The task is to pick out, from 11 crystals that contain nitrogen, one with an estimated Vickers hardness of 31 GPa within 1 GPa. The candidates are calculated singly with PET-OMat-S in UPET.

Earlier calculations already give the mean nearest-neighbour distance of each candidate, listed below.

| candidate | mean nearest-neighbour distance (Å) |
|---|---|
| AlGa2B3N6 (P31m) | 1.66 |
| B3P2N (Imm2) | 1.73 |
| AlIn2As2N (Imm2) | 2.35 |
| InN (wurtzite) | 2.18 |
| AlGa2In3N6 (P31m) | 1.99 |
| AlGaB2N4 (Pm) | 1.65 |
| AlB3N4 (Amm2) | 1.61 |
| In3AsPN (P3m1) | 2.40 |
| Al2GaAsN2 (Imm2) | 2.03 |
| Ge5SnN8 (Pm) | 1.87 |
| GaInN2 (P3m1) | 2.03 |

For crystals that contain nitrogen, past results suggest that a lower estimated Vickers hardness usually comes with a larger mean nearest-neighbour distance. We pick candidates with that in mind. We began with AlGa2B3N6, whose estimated Vickers hardness comes out at 19 GPa. Too low. Going to a smaller mean nearest-neighbour distance, we tried AlB3N4 (1.61 Å) and got 31 GPa. With that, we have found the crystal we wanted, and no further candidates need checking.